Which of 9 crystals of three elements has a band gap of 5.67 eV, within 0.20 eV? The band gap is calculated for one candidate at a time, with TASK in VASP. All structures were first relaxed with HSE06, and the calculations were then performed on them. The mean atomic mass is already known for each candidate and is listed below.

```
candidate	mean atomic mass (u)
CuScO2 (R-3m)	35.12
SiSn5N8 (Pm)	52.41
KGaO2 (R-3m)	35.20
TiSnO3 (P4mm)	42.91
BaTiO3 (Amm2)	46.64
K2CO3 (P6_3/mcm)	23.03
SiGeO4 (F-43m)	27.45
GaHO2 (Pnma)	25.68
GaSiO3 (P-31m)	29.16
```

The choice is guided by earlier results for crystals of three elements, which show that those with a higher mean atomic mass mostly have a smaller band gap.

The calculation for CuScO2, the first candidate, yields 3.05 eV. The value is below the target, which points to a lower mean atomic mass. Accordingly, K2CO3 (mean atomic mass 23.03 u) is calculated and gives 6.75 eV. The last two results indicate, by a linear estimate, a mean atomic mass of roughly 26.56 u. Among those left, GaHO2 with 25.68 u is nearest, and its result is 5.55 eV. The result falls within the tolerance, and the search among the crystals stops here after three runs.